Problem: from 10 crystals that contain selenium, find a crystal with a band gap of 1.64 eV (tolerance 0.07 eV). The band gap is computed with PBEsol+U in VASP for one candidate at a time. The crystal structures were relaxed beforehand with PBEsol. The search is guided by the mean atomic mass, which is known for all candidates:

| candidate | structure | mean atomic mass (u) |
|---|---|---|
| MgCd3SeS3 | R3m | 67 |
| Hg7Se2S5 | I-4m2 | 123 |
| NaCrSe2 | R-3m | 58 |
| ZnIn2Se4 | Aem2 | 87 |
| Mg3Zn2CdSe3S3 | P31m | 54 |
| ZnIn2Se4 | I-4 | 87 |
| MgAl2Se4 | spinel | 56 |
| MgZnAl4Se8 | F-43m | 59 |
| Zn2Hg2TeSe3 | Pm | 112 |
| ZnIn2Se4 | Ama2 | 87 |

For crystals that contain selenium, earlier results suggest that a higher mean atomic mass usually comes with a smaller band gap, so the choice follows that trend.

The first candidate is Mg3Zn2CdSe3S3. Its band gap comes out as 1.92 eV. The result is above the target. The next candidate should have a higher mean atomic mass, and MgZnAl4Se8 (mean atomic mass 59 u) gives 1.67 eV. This crystal is the one sought, and the search ends.